Among 12 point defects in crystals that contain scandium, which one has a defect formation energy of 2.31 eV, to within 0.30 eV? Candidates are calculated one after the other with PBE in VASP.

Earlier calculations provide the outward shift of the neighbours for every candidate, as summarised in the following table.

| candidate | crystal structure | defect | mean outward shift of neighbours (Å) |
|---|---|---|---|
| YSc6InN8 | Cmmm | N vacancy (next to 1 In, 4 Sc and 1 Y), cell of 31 atoms | 0.050 |
| ScNbH2 | Pmmm | Nb vacancy, cell of 31 atoms | -0.125 |
| LaScAl2O6 | Imm2 | La vacancy, cell of 39 atoms | 0.051 |
| ScTaO4 | I4_1md | Ta-on-Sc antisite, cell of 36 atoms | -0.076 |
| Sc3AlN4 | C2/m | Sc vacancy (site 1 of 2), cell of 31 atoms | 0.117 |
| Sc5InN6 | P2/m | In-on-Sc antisite (site 3 of 3), cell of 24 atoms | 0.051 |
| ScTi3N4 | Pm-3m | N vacancy (next to 2 Sc and 4 Ti), cell of 31 atoms | 0.085 |
| ScInN2 | R-3m | Sc-on-In antisite, cell of 28 atoms | -0.054 |
| Sc2PBr3 | P4/mmm | Sc vacancy, cell of 23 atoms | 0.069 |
| Y3Sc2AlN6 | P2/m | Y vacancy (site 1 of 2), cell of 23 atoms | 0.138 |
| Sc2ZnO4 | R3m | O vacancy (next to 3 Sc), cell of 27 atoms | -0.032 |
| Sc2AlGaO6 | R3 | Al-on-Sc antisite (site 1 of 2), cell of 40 atoms | -0.121 |

For point defects in crystals that contain scandium, previous results indicate that the defect formation energy is mostly higher where the outward shift of the neighbours is larger. The next candidate is chosen on this basis.

The Sc vacancy in Sc2PBr3 is taken as the first candidate. The calculated defect formation energy is 3.45 eV.

The value lies above the target. The search therefore moves to the N vacancy in YSc6InN8, whose outward shift of the neighbours of 0.050 Å is smaller, and obtains 2.43 eV.

The value agrees with the target of 2.31 eV within the tolerance, so this crystal is the one being looked for.